**Be3HgSe2S2 (Pmm2): determination of the biaxial strain in the (010) plane that yields a specified minimum direct gap**

Calculations with PBEsol in GPAW 26.7.0 were used to establish at which biaxial strain in the (010) plane the minimum direct gap of Be3HgSe2S2 (Pmm2) comes to 1.544 eV, with a tolerance of 0.002 eV. Calculations are available only at -2, -1, 0, +1 and +2 %.

The first setting tested was -2 %, giving 1.387 eV.
A value that was too low was obtained with the first run, which used an extreme setting. Settings on one side only are left to be tried. -1 % was run next and yielded 1.462 eV.
Joining the last two results by a straight line puts the target at roughly +0.1 %. At 0 %, the nearest available setting, the result was 1.511 eV.
From a straight line through the last two points, the target is expected at approximately +0.7 %, so the nearest available setting, +1 %, was used next, giving 1.538 eV.
The last step went in the right direction but not far enough, so the next run was made further on, at +2 %. It gave 1.547 eV.
It was found that 1.544 eV falls between the results for +1 % and +2 %, which are neighbouring settings, while neither result is within the tolerance. The search was therefore ended without a match. +2 % is the closest, at 1.547 eV. A linear estimate places the target at about +1.7 %.